Among 10 crystals of the NiAs type, the search looks for one whose density comes to 8.74 g/cm³, give or take 0.20 g/cm³, calculating candidates one by one with MACE-MPA-0 in MACE 0.3.16. For every candidate, the mean atomic mass is known in advance and given in the following table.

```
candidate  mean atomic mass (u)
ZrC                       51.62
AgPt                     151.48
SrO                       51.81
NbN                       53.46
DyBi                     185.74
ZnAu                     131.18
InTe                     121.21
HgS                      116.33
GaAs                      72.32
InN                       64.41
```

The choice is guided by a trend seen in earlier results for crystals of the NiAs type: those with a higher mean atomic mass mostly have a higher density as well.

1. The search starts with NbN, which gives 8.17 g/cm³.
2. The result falls short, which calls for a crystal with a higher mean atomic mass. The choice falls on InN, at 64.41 u, and the calculation gives 8.13 g/cm³.
3. Contrary to the rule of thumb, InN lands further from the target, a reminder that the mean atomic mass does not tell the whole story. The search continues from here. Since the value is below the target, the search moves to a crystal with a higher mean atomic mass, namely GaAs (72.32 u), which gives 6.16 g/cm³.
4. GaAs breaks the rule of thumb by moving away from the target, so more than the mean atomic mass must be at work. The search continues nonetheless. Being too low, the result points towards a higher mean atomic mass, so HgS is tried next. Its mean atomic mass is 116.33 u, and it yields 8.76 g/cm³.

That is within the tolerance, so this crystal is the one the search was looking for, found after four runs.